At which biaxial strain in the (0001) plane does the minimum direct gap of Ga5As4P (R3m) come to 0.60 eV, within 0.01 eV? The following runs with TPSS in VASP settle this. The relaxation of the structures was carried out with r2SCAN, before the calculations reported here. In this workflow the setting can take the values 0, +0.5, +1 and +1.5 % and nothing in between.

At 0 %, the first calculation gives 0.81 eV. With the first result too high and the first setting already at the edge of the range, there is only one direction left to search. Running +1 % next gives 0.69 eV.

From a straight line through the last two points, the target should lie near +1.75 %. The nearest setting we can use is +1.5 %, and it gives 0.60 eV. Since this is close enough to 0.60 eV, within the tolerance, no further runs are needed. The search took three runs in total.